### Searching crystals of space group Pmc2_1 that contain nitrogen for a given lattice parameter c

The task is to pick, from 10 crystals of space group Pmc2_1 that contain nitrogen, a crystal whose lattice parameter c is 5.9915 Å, within 0.0600 Å. The lattice parameter c is computed with r2SCAN in the unnamed code, one candidate after another.

For each candidate, the known mean atomic mass is given in the following table.

```
candidate,mean atomic mass (u)
GaInAsN,68.37
ScBN2,20.95
GaAlN2,31.18
WMoN2,76.95
ZnAlNO,30.59
AlBN2,16.45
CaAlNO,24.27
HfTiPb2N4,87.10
AlCdNO,42.35
GaInSbN,80.08
```

To choose the next candidate, it helps that for crystals of space group Pmc2_1 that contain nitrogen a higher mean atomic mass has mostly gone with a larger lattice parameter c in earlier results.

I started with GaAlN2, whose lattice parameter c comes out as 5.0923 Å. This is too low. Going to a higher mean atomic mass leads to GaInSbN, at 80.08 u, which gives 6.1869 Å. Drawing a straight line through the last two points, the target corresponds to a mean atomic mass near 71.35 u. The nearest remaining crystal is GaInAsN (68.37 u), which gives 5.9849 Å. With this result the crystal counts as a match for 5.9915 Å, and no further candidates need to be checked.